This memo describes a search for the share of Nb replaced by Ag at which Nb (bcc) has a density of states near the Fermi level of 1.36 states/eV per atom, within 0.06 states/eV per atom. Each run is a calculation with r2SCAN in VASP 6.6.1. Runs are possible at 0, 25, 75 and 100 % and at no other setting.

The first run, at 75 %, gives 0.52 states/eV per atom.

The value is below the target. With only one run it is not yet clear which direction raises it, so the next run is at 0 %, which gives 1.39 states/eV per atom.

This meets the tolerance, and no further runs are needed.

Interpolation between the runs puts the exact value of 1.36 states/eV per atom at about 2.6 %.